Ir (fcc): setting mean nearest-neighbour distance by thickness of a film with (311) faces

At which thickness of a film with (311) faces does Ir (fcc) reach a mean nearest-neighbour distance of 2.648 Å, within 0.005 Å? Runs with PET-MAD-S 1.6 in UPET 0.3.1 answer this. We can compute at 3.5, 6.9, 10.4 and 13.9 Å, and at no setting in between.

First run at 3.5 Å gives 2.553 Å.

Run one sat at the edge of the available settings and came out too low. With one side left to search, 10.4 Å is next. Result: 2.634 Å.

Moving further in the same direction, to 13.9 Å: 2.651 Å.

This result is close enough to 2.648 Å, and the search ends.